For SnO2 (rutile) we search for the biaxial strain in the (110) plane that gives a mean nearest-neighbour distance of 2.0286 Å within 0.0020 Å. Each run is an r2SCAN+SOC calculation in the unnamed code. Only -2, -1, 0, +1 and +2 % are available as settings for a run.

The first run, at 0 %, gives 2.0592 Å. The value so far is too high. Since stretching a crystal usually moves its atoms apart, the next setting to try is -2 %, which gives 2.0295 Å. The result lies within the tolerance, and we stop the search at this point.